**Search over pressure for a target density in SrTiO3 (P4mm)**

Calculations with PBEsol in Quantum ESPRESSO 7.5 are used to find the pressure at which the density of SrTiO3 (P4mm) equals 5.60 g/cm³ to within 0.02 g/cm³. No settings other than 0, 5, 10, 15 and 20 GPa can be run.

The first run, at 0 GPa, gives 5.16 g/cm³. The result so far is too low, and pressure raises the density. On that basis the search continues with 5 GPa, which returns 5.30 g/cm³. The last two runs, joined by a straight line, point to roughly 15.7 GPa. Run at 15 GPa: 5.54 g/cm³. The last step went the right way but not far enough. The next run, at 20 GPa, gives 5.64 g/cm³. Neither 15 GPa nor 20 GPa gives a result within tolerance, although the target of 5.60 g/cm³ lies between them and no setting exists in between. The better of the two is 20 GPa, at 5.64 g/cm³. A linear estimate places the target at approximately 18.0 GPa.